## Choosing the strain along a shortest lattice vector under uniaxial stress at which GeSnTeSe (single layer) attains a required minimum direct gap

This section looks for the strain along a shortest lattice vector under uniaxial stress at which the minimum direct gap of GeSnTeSe (single layer) comes to 0.503 eV (to within 0.004 eV). The calculations use LDA in CP2K 2026.2. A run may be requested at -0.8, 0, +0.8 and +1.6 %, but not at any other setting.

The search starts at 0 %. The result there is 0.443 eV.

The result falls short of the target, but it does not tell us which way to go. A second run at +1.6 % gives 0.505 eV. Since this is close enough to 0.503 eV, the search ends at this point.